**Search over share of Si replaced by Ge for a target lattice parameter c in TiTaSi4 (Amm2)**

Task for TiTaSi4 (Amm2): tune the share of Si replaced by Ge until the lattice parameter c hits 13.8289 Å, within 0.0070 Å. All runs use r2SCAN in the unnamed plane-wave code. We can run the calculations only at 0, 5, 12.5 and 25 %.

The run at 5 % gives 13.7782 Å. The result lies below the target. To find out which way to go, we run at 12.5 % and get 13.8323 Å. The value is close enough to 13.8289 Å, so the search closes after two runs. An interpolation between the runs puts an exact 13.8289 Å near 12.03 %.